Finding the pressure at which HfTaNb2N4 (P2/m) reaches a given lattice parameter c

Calculations with PET-OMat-S in UPET 0.3.1 are used to find the pressure that brings the lattice parameter c of HfTaNb2N4 (P2/m) to 5.39 Å, within 0.01 Å. Calculations are available only at the following settings: 0, 2.5, 5 and 10 GPa.

A first run is made at 0 GPa. It gives 5.43 Å. It is known that pressure usually shortens the lattice parameters. As the value is too high, the search moves to 2.5 GPa and obtains 5.41 Å. A straight line through the last two runs reaches the target at about 5.0 GPa. The nearest available setting, 5 GPa, gives 5.39 Å. With this value inside the tolerance, the search is complete after three runs.